At what pressure does the lattice parameter c of YB2 (P6/mmm) come to 3.76 Å, to within 0.01 Å? I looked for it with PET-OMAD-S, run in UPET. The settings available to me are 0, 4, 8 and 12 GPa, and nothing in between.

I started at 0 GPa. That gives 3.83 Å. Right now the value is too high. Since pressure usually shortens the lattice parameters, I moved to 8 GPa. The value there is 3.76 Å. At 8 GPa I get 3.76 Å, which is within tolerance. That ends the search after two runs.